The aim here is to find the pressure at which SiGe (zinc blende) has a lattice parameter a of 5.451 Å, to within 0.006 Å. The runs were done with PBEsol in VASP. Calculations are available only at the following settings: 0, 1.5, 3, 4.5 and 6 GPa.

At 1.5 GPa, the starting point, the result is 5.506 Å. The value so far is too high. Since pressure usually shortens the lattice parameters, the next setting to try is 3 GPa, which gives 5.476 Å. From the last two runs, a linear estimate places the target at about 4.3 GPa. At 4.5 GPa, the closest available setting, the result is 5.448 Å. That meets the target within the tolerance, which ends the search after three runs.